Using LDA in VASP 6.6.1, we look for the biaxial strain in its plane that gives Ga2SeS (single layer) a minimum direct gap of 2.28 eV, within 0.01 eV. Only a discrete set of settings can be examined here, namely -1, -0.5, 0, +0.5 and +1 %.

The search starts at 0 %, where the calculation gives 2.39 eV. That lies above the target, but from one point we cannot yet tell the direction. A second run at +0.5 % gives 2.37 eV. Continuing in the same direction to +1 %, since the last step fell short, we find 2.28 eV. That is within the tolerance, and the search stops here.